We want to know at which pressure the Grüneisen parameter of Si (diamond) comes to 0.12, allowing a deviation of 0.03. Calculations with PET-OMAD-S in UPET give the answer. The set of allowed settings is limited to 0, 2, 4, 6 and 8 GPa.

We start at 0 GPa. This gives 0.30. The first run was made at an extreme setting, and the result was above the target. This leaves settings on one side only. We therefore try 2 GPa next and obtain 0.24. Following a straight line through the last two points, the target should lie near 6.0 GPa. So the next run is at 6 GPa, the closest setting, and gives -0.07. The last two runs define a straight line, which crosses the target at about 3.5 GPa. At 4 GPa, the nearest available setting, the result is 0.13. That is close enough to 0.12, and no further runs are needed.